A prescribed mean nearest-neighbour distance for MoSeS (P-3m1) and the strain along [11-20] under uniaxial stress required to reach it

For MoSeS (P-3m1), the strain along [11-20] under uniaxial stress is sought at which the mean nearest-neighbour distance amounts to 2.4556 Å, with a tolerance of 0.0004 Å. Calculations with r2SCAN+D3(BJ) in VASP serve to find it. The settings open to calculation are restricted to -1.5, -1, -0.5 and 0 %.

A first calculation is made at 0 %, giving 2.4642 Å. The value obtained so far is too high. Since stretching a crystal usually moves its atoms apart, the next run is made at -1 %, which gives 2.4586 Å. A straight line through the last two runs reaches the target at about -1.54 %. The nearest available setting is -1.5 %, which gives 2.4559 Å. The tolerance is thereby met, and no further runs are needed.